Searching among crystals that contain boron for a wanted maximum zone-centre phonon frequency without LO shift

My aim was to find a crystal among 9 crystals that contain boron with a maximum zone-centre phonon frequency without LO shift of 628.3 cm⁻¹, allowing a deviation of 10.0 cm⁻¹. Each candidate was calculated separately with MACE-MPA-0 in MACE. Before calculating anything, I listed the known mean atomic mass of every candidate.

\begin{tabular}{lrr}
\hline
candidate & structure & mean atomic mass (u) \\
\hline
Sc3Al2BN6 & C2/m & 24 \\
CoNi2B3 & Cmcm & 35 \\
CrFeB7C & Pm & 20 \\
In5BP3N3 & Cm & 60 \\
FeCo2NiB4 & Pm & 34 \\
Sc4In2BN7 & Imm2 & 37 \\
AlBSbAs & Pmm2 & 59 \\
Hf5B4C & R-3m & 95 \\
FeNiW4B4 & C2/m & 89 \\
\hline
\end{tabular}

Earlier results for crystals that contain boron show that those with a higher mean atomic mass mostly have a lower maximum zone-centre phonon frequency without LO shift. I used this to guide my choice.

The first candidate I calculated was In5BP3N3, and its maximum zone-centre phonon frequency without LO shift came out as 816.2 cm⁻¹.

Since the result was above the target, I moved to a higher mean atomic mass and tried FeNiW4B4 (89 u), which gave 625.0 cm⁻¹.

This crystal matches the target of 628.3 cm⁻¹ within the tolerance, which ended my search.